This section describes a search for the biaxial strain in the (11-20) plane at which the calculated lattice thermal conductivity at 300 K of Al2GaAs3 (P3m1) equals 34.06 W/(m K) within 0.30 W/(m K). All runs used PET-OMat-S as implemented in UPET. Runs are available at 0, +0.8, +1.6 and +2.4 % and at no other settings.

The initial setting of 0 % results in 35.98 W/(m K). Since the first run was made at an extreme setting and the value obtained was too high, the remaining settings all lie on one side. Of these, +0.8 % is the next, and it gives 34.08 W/(m K). As this falls within the tolerance, the search stops, having taken two runs in total.